Using PET-MAD-S 1.6 in UPET, we searched for the biaxial strain in the (001) plane at which the volume per atom of La3InN (Pm-3m) equalled 27.247 Å³ within 0.090 Å³. Calculations were limited to the settings -1.2, 0, +1.2 and +2.4 %.

The search started with a run at +1.2 %, which gave 27.071 Å³. At this stage the value was too low. It is known that stretching a crystal usually gives it more volume. The search therefore continued with +2.4 %, and the result was 27.513 Å³. The runs for +1.2 % and +2.4 %, neighbours among the available settings, lay on either side of 27.247 Å³. Both were outside the tolerance, so no setting was found. The nearer result was 27.071 Å³ for +1.2 %. Along a straight line between the two results, the target would have been reached at about +1.7 %.